Screening films with (010) faces for a target minimum direct gap

We search 11 films with (010) faces for one with a minimum direct gap of 1.15 eV to within 0.10 eV, computing each candidate in turn with PBEsol in the unnamed plane-wave code.

Below, each candidate is given with its mean nearest-neighbour distance from prior calculations.

```
candidate          crystal structure                   film  mean nearest-neighbour distance (Å)
Hg3SeS2(010)                      Cm                  6.3 Å                                 2.51
Ga5AsP4(010)                      Cm                  7.8 Å                                 2.34
HgP4(010)                     P2_1/c                 10.4 Å                                 2.26
Si2N2O(010)                        –  8 Å, N at the surface                                 1.65
SrS3(010)                       Aea2                  4.0 Å                                 2.30
ZnPbO2(010)                   P2_1/m                  5.5 Å                                 1.93
Na2In3AgS6(010)                 C2/m                  5.7 Å                                 2.55
GaIn2AsP2(010)                    Cc                 12.3 Å                                 2.43
HfO2(010)                       Pnma                  6.6 Å                                 2.08
ScTaO4(010)                     P2/c                  5.7 Å                                 1.91
ZnBe2CdTe3Se(010)                 Cm                  8.2 Å                                 2.37
```

Prior data on films with (010) faces link a larger mean nearest-neighbour distance with a smaller minimum direct gap in most cases. This relation directs the search.

1. We start with ScTaO4(010), which gives 4.10 eV.
2. The value is too high. Next comes Hg3SeS2(010), with a larger mean nearest-neighbour distance of 2.51 Å, giving 0.82 eV.
3. Linear estimation gives a mean nearest-neighbour distance of about 2.45 Å for the target. Among the candidates left, GaIn2AsP2(010) lies nearest at 2.43 Å, and its result is 1.09 eV.

This is the crystal sought, and the search ends after three runs.